The question here is which of 11 crystals that contain strontium has a shear modulus of 22.1 GPa, to within 2.0 GPa. We calculate the shear modulus for one candidate at a time with PET-OMat-S in UPET 0.3.1.

The volume per atom of each candidate is already known from earlier calculations and is listed below.

```
candidate           volume per atom (Å³)
SrCa (CsCl type)                  47.562
SrMg2AsP (P3m1)                   24.484
NaSrP (P4/nmm)                    33.255
SrZnO2 (P4/mmm)                   14.280
Sr2SnSbP2 (P4mm)                  29.266
SrTaSeO2 (P4/mmm)                 17.613
Sr2MnFeO6 (P4/mmm)                11.813
SrTiCuH6 (F-43m)                  11.736
BaSrCd4Si4 (Cm)                   23.981
SrLiAs (P-6m2)                    24.451
Sr4As3 (I-43d)                    30.793
```

Among crystals that contain strontium, a larger volume per atom has mostly gone with a lower shear modulus in earlier results. We use this to choose the next candidate.

Starting with SrCa, the result is 5.7 GPa. The result is too low. Choosing a smaller volume per atom, we take NaSrP, whose volume per atom is 33.255 Å³, and get 11.4 GPa. Since the value is too low, a crystal with a smaller volume per atom comes next. That is Sr2SnSbP2, at 29.266 Å³, and it yields 22.3 GPa. This crystal is the one sought, which ends the search after three runs.